At which biaxial strain in the (11-20) plane does the density of YSc3In4N8 (P3m1) reach 5.38 g/cm³, within 0.01 g/cm³? We answer this with r2SCAN calculations in VASP 6.6.1. The choice is limited to -3, -2, -1 and 0 %, the only settings at which runs can be made.

The search begins at 0 %, which gives 5.36 g/cm³. Because stretching a crystal usually lowers its density, a value that is too low points to -1 %. That run gives 5.41 g/cm³. No setting hits the target. The neighbours -1 % and 0 % give results on either side of 5.38 g/cm³, but neither is within the tolerance. The closer one is 0 %, with 5.36 g/cm³. A straight line between the two reaches 5.38 g/cm³ at about -0.4 %.